At which strain along [111] under uniaxial stress does the density of Si3SnC4 (P-43m) hit 4.455 g/cm³, within 0.005 g/cm³? We find out by running MACE-MPA-0 calculations in MACE 0.3.16. For this study, runs are limited to -1.6, -0.8, 0, +0.8 and +1.6 %, with nothing in between.

At +1.6 %, the first result is 4.379 g/cm³.

So far the result is too low. We know that stretching a crystal usually lowers its density, so that points to +0.8 % as the next setting. It gives 4.404 g/cm³.

A straight line through the last two runs reaches the target at about -0.83 %. The nearest available setting is -0.8 %, which gives 4.452 g/cm³.

Good enough: it is inside the tolerance band around 4.455 g/cm³, so no further runs are needed.